# Screening crystals of space group Pm-3m by density

The task: find, among 13 crystals of space group Pm-3m, a crystal whose density is 6.5 g/cm³, within 0.4 g/cm³. Each candidate gets its own PBE calculation in VASP. Our starting point is the mean atomic mass of each candidate, listed below.

\begin{tabular}{lr}
\hline
candidate & mean atomic mass (u) \\
\hline
Na4I & 43.8 \\
Sc3Te2 & 78.0 \\
Zr3PdSe4 & 87.0 \\
Mg4TlF3 & 44.8 \\
V3NiMo & 61.5 \\
W & 183.8 \\
CdC6 & 26.4 \\
Ta3H8 & 50.1 \\
Rb4Br3 & 83.1 \\
K3Si4 & 32.8 \\
Au3PtSn & 180.9 \\
HfNb3F & 95.2 \\
GaC4 & 23.6 \\
\hline
\end{tabular}

Among crystals of space group Pm-3m, a higher mean atomic mass mostly goes with a higher density, according to earlier results. This guides our next pick.

We begin the search with Mg4TlF3 and obtain 4.2 g/cm³.

Since the value lies below the target, we move to a higher mean atomic mass and take Sc3Te2, at 78.0 u. It yields 4.3 g/cm³.

The value is too low. Next comes HfNb3F, whose mean atomic mass of 95.2 u is higher, and it gives 9.2 g/cm³.

Joining the last two results with a straight line, we expect the target near a mean atomic mass of 85.7 u. The nearest candidate left is Zr3PdSe4, with 87.0 u. It yields 6.7 g/cm³.

So this is the crystal we want. The search takes four runs in total.